At which strain along [111] under uniaxial stress does the transverse strain of TaC (rock salt) reach 0.27 %, within 0.06 %? I answer this with PBE calculations in GPAW. I can run calculations only at the following settings: -2, -1, +1 and +2 %.

Run one, at +1 %: -0.28 %. The value so far is too low. Since a crystal that is stretched in one direction usually shrinks across it, I moved to -1 %, which gives 0.29 %. This run, at -1 % with 0.29 %, meets the target. I stop here after two runs. By interpolation, the setting for exactly 0.27 % is about -0.93 %.